I wanted to find, among 10 crystals with the rock-salt structure that contain oxygen, one with an elastic constant C11 of 188 GPa give or take 6 GPa. Each candidate was calculated in turn with r2SCAN in VASP. For each candidate, the mean nearest-neighbour distance is known from earlier calculations and is shown below.

\begin{tabular}{lr}
\hline
candidate & mean nearest-neighbour distance (Å) \\
\hline
PbO & 2.610 \\
MgO & 2.098 \\
SrO & 2.585 \\
BeO & 1.812 \\
CuO & 2.096 \\
YO & 2.398 \\
CeO & 2.482 \\
EuO & 2.518 \\
CaO & 2.403 \\
LaO & 2.571 \\
\hline
\end{tabular}

Among crystals with the rock-salt structure that contain oxygen, a larger mean nearest-neighbour distance has mostly gone with a lower elastic constant C11 in earlier results. I relied on that when picking candidates.

I began with CuO. Its elastic constant C11 comes out at 238 GPa.

With the value too high, the next candidate is YO, with a larger mean nearest-neighbour distance (2.398 Å). It yields 340 GPa.

That result for YO goes against the trend, so the mean nearest-neighbour distance alone doesn't decide it. I continued from this point. Since the value is too high, the next choice is PbO, whose mean nearest-neighbour distance is larger at 2.610 Å. The result is 177 GPa.

A straight line through the last two results puts the target at a mean nearest-neighbour distance of about 2.596 Å. Of the candidates left, SrO comes nearest with 2.585 Å, and it gives 185 GPa.

That matches 188 GPa, so this is the crystal I was after, found in four runs.